### The band gap of Mg2GeSnN4 (Pc) as a function of biaxial strain in the (001) plane: locating a target value

Our question concerns Mg2GeSnN4 (Pc): which biaxial strain in the (001) plane yields a band gap of 2.81 eV within 0.01 eV? We proceed by running HSE06@PBE calculations in GPAW. Before these calculations, the structures were relaxed using PBE, which is not the method used for the values here. Since calculations could be done at -1, 0, +1 and +2 % only, the question must be answered among these values.

We begin at +2 % and obtain 2.56 eV. Starting from the end of the range gave a value that was too low. That leaves settings on one side only. With 0 % the result is 2.81 eV. We have thus reached 2.81 eV within the tolerance, and the search finishes here.